Using UPET with PET-OMat-S, we change the strain along [001] under uniaxial stress for Al3Co2Ag2 (Cm) until its volume per atom lies within 0.01 Å³ of 14.65 Å³. Only -2, -1, 0, +1 and +2 % are available as settings for the runs.

Starting point: 0 %, giving 14.71 Å³. So far the result is too high, and stretching a crystal usually gives it more volume. The search therefore moves to −2 % and obtains 14.60 Å³.

A linear estimate based on the last two runs gives about −1.1 %. The closest setting available is −1 %, with 14.65 Å³. That meets the target 14.65 Å³ within the tolerance. Search complete after three runs.